Which of 8 crystals of space group Amm2 that contain oxygen has a density of 4.62 g/cm³, within 0.20 g/cm³? To answer this, we calculate the density of one candidate after another with PBEsol in Quantum ESPRESSO.

The known values of the mean atomic mass for the candidates are given in the following table.

```
candidate,mean atomic mass (u)
MgSiP2O8,20.2
PbTiO3,60.6
BaSrRu2O6,52.3
WMoO5,51.4
SnPbO3,74.8
ZrHf2NbO8,55.8
La4CrWO12,54.6
MgSiAs2O8,27.5
```

Among crystals of space group Amm2 that contain oxygen, a higher mean atomic mass has mostly gone together with a higher density in earlier results. We use this tendency to choose among the candidates.

We begin with SnPbO3, for which the calculation gives 8.97 g/cm³.

Too high a value calls for a lower mean atomic mass. The next candidate is MgSiAs2O8, at 27.5 u, and it yields 4.06 g/cm³.

The result falls short of the target. We therefore turn to BaSrRu2O6, whose mean atomic mass is higher at 52.3 u, and obtain 6.98 g/cm³.

The value lies above the target, which points to a crystal with a lower mean atomic mass. For WMoO5, with 51.4 u, the result is 6.53 g/cm³.

Consider what the calculations have established. By the guiding rule and the values already obtained, the sought crystal ought to have a mean atomic mass lying between 27.5 u and 51.4 u. Among the candidates not yet examined, none does. The search therefore finds no crystal, and the nearest result remains 4.06 g/cm³ for MgSiAs2O8.